Looking among crystals that contain indium for one with the wanted band gap

We want to find, among 12 crystals that contain indium, one with a band gap of 0.930 eV, give or take 0.060 eV. I calculate the band gap with PBE in FLEUR for one candidate after the other. I should mention that the geometries were relaxed with PBEsol before these calculations were done.

Below, each candidate is listed with its mean atomic mass, which was known beforehand.

```
candidate,structure,mean atomic mass (u)
YAl2InN4,P-42m,39
Sc4AlInN6,Pm,34
AlGaIn2N4,Pm,48
In4AuPt,R-3m,142
AlGa2InAsP3,Pm,56
Sc2InN3,P2_1/m,41
Ti6InSn,P-6m2,65
In2TlP3,P3m1,88
NbInO4,I-4m2,45
Ga2InBiO6,P-3m1,56
Sc3InN4,Pm-3m,38
AlInCdO4,R3m,45
```

What helps here is that, for crystals that contain indium, earlier results show a higher mean atomic mass mostly going with a smaller band gap. I picked candidates on that basis.

1. I started with AlGaIn2N4, which gave 0.725 eV.
2. Too low, so the search moved to a lower mean atomic mass. The next candidate, Sc3InN4 with 38 u, gave 0.426 eV.
3. Here the rule of thumb failed: Sc3InN4 moved the result away from the target. Other things besides the mean atomic mass play a part, and the search went on. Since the result is below the target, I moved to a lower mean atomic mass and took Sc4AlInN6 (34 u), which gave 0.899 eV.

Since that is close enough to 0.930 eV, this crystal is the one the search was meant to find, and the search ends after three runs.